At which biaxial strain in the (0001) plane does Mo2TeS3 (P-6m2) have a density of 5.947 g/cm³? A deviation of up to 0.020 g/cm³ is accepted. The search uses MACE-MPA-0+D3(BJ) calculations run in MACE. No runs can be made at settings other than -2, -1, 0, +1 and +2 %.

The first setting is 0 %. It yields 6.040 g/cm³. The last result was too high. It follows from physics that stretching a crystal usually lowers its density. The search accordingly proceeds to +2 %. The run gives 5.873 g/cm³. Drawing a straight line through the last two runs puts the target at about +1.1 %. The run is made at +1 %, as close as possible. It gives 5.955 g/cm³. The tolerance is met. The search concludes with three runs in total.